Which of 11 crystals of space group P-1 has a minimum direct gap of 1.56 eV, within 0.06 eV? The minimum direct gap is calculated for one candidate at a time with r2SCAN+rVV10 in the unnamed plane-wave code.

The candidates and their known mean atomic masses:

```
candidate        mean atomic mass (u)
H5C5SN3                          9.94
H3C4S2NO                        13.20
C4S3Br4                         42.17
TeH5C5N3                        16.77
SnH22C16Br6N2F2                 17.93
TeH5C9ClO                       17.19
Te6H2C7                         56.78
PH2C8OF3                        13.47
H5C9SClO                        11.57
H12C11S                          7.34
H5C5N3O                          8.79
```

Among crystals of space group P-1, a higher mean atomic mass has mostly gone with a smaller minimum direct gap in earlier results, and the search uses this.

The search starts with Te6H2C7, which yields 0.56 eV.

To raise the value, the next choice has a lower mean atomic mass: C4S3Br4, with 42.17 u, giving 1.58 eV.

That matches the target of 1.56 eV, and the search among the crystals stops here.